# TlCuTe2 (I-42d): solving for the biaxial strain in the (001) plane at a wanted mean nearest-neighbour distance

Target: mean nearest-neighbour distance of TlCuTe2 (I-42d) equal to 2.6275 Å within 0.0005 Å, varying biaxial strain in the (001) plane. Method PBEsol, code VASP. There are no runs outside -1.5, -1, -0.5 and 0 %, so intermediate settings cannot be checked.

First run, at 0 %: 2.6342 Å. The value so far is too high. Since stretching a crystal usually moves its atoms apart, the next setting to try is −1 %, which gives 2.6287 Å.

That step went the right way but not far enough, so next is −1.5 %: 2.6260 Å. Neither −1.5 % nor −1 % gets within the tolerance, although the two are neighbours and their results enclose 2.6275 Å. Closest: −1 % (2.6287 Å). If the value varied linearly between them, the target would be reached at about −1.22 %.